PBE calculations in VASP are used to find the thickness of a film with (100) faces that gives KMnP (P4/nmm) a net spin moment per atom of 0.842 μB. A result within 0.020 μB counts as a match. Runs are available only at 3.8, 5.7, 7.6 and 9.5 Å.

The first run, at 7.6 Å, gives 0.787 μB. The value lies below the target. A second point is needed. At 3.8 Å, the result is 1.078 μB. Since the target falls between the values at 3.8 Å and 7.6 Å, the next setting is 5.7 Å. It gives 0.846 μB. The search ends here, after three runs. The result is within the tolerance.